# Search among crystals of space group Pmm2 for a crystal with a prescribed density

It was to be determined which of 12 crystals of space group Pmm2 has a density of 6.910 g/cm³ within 0.100 g/cm³. Candidates were calculated one after the other using CP2K 2026.2 at the optB88-vdW level.

For all candidates, the mean atomic mass was known beforehand. The values are given below.

| candidate | mean atomic mass (u) |
|---|---|
| Zr2BrN2Cl | 54.30 |
| WMo3Se8 | 91.95 |
| TiTaSn2O6 | 56.22 |
| AlB3P2N2 | 18.67 |
| AlB3Sb2N2 | 41.37 |
| Hf2BrN2Cl | 83.39 |
| TaNbN2 | 75.47 |
| SnGeSiC | 57.86 |
| VMo3Se8 | 80.88 |
| AlB3As2N2 | 29.66 |
| V2WMoS8 | 53.18 |
| NbW3S8 | 75.08 |

In earlier results for crystals of space group Pmm2, candidates with a higher mean atomic mass mostly showed a higher density as well. The search is directed accordingly.

The search was started with VMo3Se8. Its density was found to be 6.295 g/cm³.

The value falls short of the target. Accordingly, Hf2BrN2Cl, whose mean atomic mass is higher at 83.39 u, was calculated next and yielded 6.947 g/cm³.

This crystal is therefore the one that was sought, and the search is ended.